## Selection from crystals of space group Pmmn on the basis of mean nearest-neighbour distance

This memo sets out a search among 12 crystals of space group Pmmn for a mean nearest-neighbour distance of 2.1814 Å within 0.0400 Å, calculating one candidate at a time with PET-MAD-S 1.6 in UPET.

The mean atomic mass of each candidate is already known and is listed below.

```
candidate  mean atomic mass (u)
Nb2O5                        38
HfTiC2                       63
NiPtGe                      109
CdPbS2                       96
TiTa                        114
ZrSnO4                       46
Nb2SiC                       56
AlAg                         67
Ag3Sb                       111
Ti2SiC                       34
LiPb                        107
Ta2O5                        63
```

Past results for crystals of space group Pmmn suggest that a higher mean atomic mass mostly means a larger mean nearest-neighbour distance, and this is used to guide the search.

1. AlAg was calculated first and gives 2.7384 Å.
2. Since the value is too high, the search moves to a lower mean atomic mass and takes Ti2SiC (34 u), which yields 2.1876 Å.

That identifies the crystal sought. The search is complete after two runs.